Which pressure gives AuSbSeS (Amm2) a lattice parameter b of 3.826 Å? We accept any result within 0.001 Å. To find out, we run PBE calculations in CP2K. Keep in mind that only a few settings are available. They are 0, 0.5, 1 and 2 GPa.

Our starting point is 0 GPa. There the calculation gives 3.833 Å.

The current value is too high. Here the physics helps, since pressure usually shortens the lattice parameters. The next setting is therefore 0.5 GPa. It gives 3.829 Å.

Draw a straight line through the last two runs. It reaches the target at about 0.88 GPa. The nearest available setting is 1 GPa, which gives 3.825 Å.

The result is close enough to the target of 3.826 Å. We can stop the search now.